The question is which of 10 point defects in crystals that contain indium has a maximum gap near the Fermi level of 0.41 eV, within 0.06 eV. It is answered by calculating the maximum gap near the Fermi level of the candidates one by one, with PBE in Quantum ESPRESSO.

The table below gives the distance to the site's neighbours for each candidate, as obtained in earlier calculations.

| candidate | crystal structure | defect | mean distance to neighbours (Å) |
|---|---|---|---|
| YScInN3 | C2/m | 25% Ge | 2.3060 |
| InAlN2 | P3m1 | Se-doped, cell of 36 atoms | 2.5805 |
| Al3InN4 | Pm | Sc-doped, cell of 32 atoms | 2.0684 |
| ScInO3 | R32 | Ge-doped, cell of 40 atoms | 2.1822 |
| Sc3InN4 | Fmmm | C-doped, cell of 32 atoms | 2.2940 |
| Cs2InAgCl6 | Fm-3m | 8.33% Se | 2.6466 |
| AlInCdO4 | R3m | Sn-doped, cell of 28 atoms | 2.0573 |
| Al4GaInN6 | P3m1 | Mg-doped, cell of 48 atoms | 2.0616 |
| InHF2 | P4/mmm | Zr-doped, cell of 32 atoms | 1.9854 |
| ScInN2 | P3m1 | C-doped, +3.6% biaxial strain in the (0001) plane, cell of 36 atoms | 2.2113 |

For point defects in crystals that contain indium, the distance to the site's neighbours and the maximum gap near the Fermi level have mostly moved in opposite directions in earlier results: a larger distance to the site's neighbours went with a smaller maximum gap near the Fermi level. The next candidate is chosen on this basis. The first candidate is YScInN3 with 25% Ge, for which a maximum gap near the Fermi level of 0.98 eV is obtained. This result is too high, so a crystal with a larger distance to the site's neighbours is chosen next: Se-doped InAlN2, whose distance to the site's neighbours is 2.5805 Å. It gives 0.40 eV. Since the result is close enough to the target, 0.41 eV, this crystal is taken as the answer.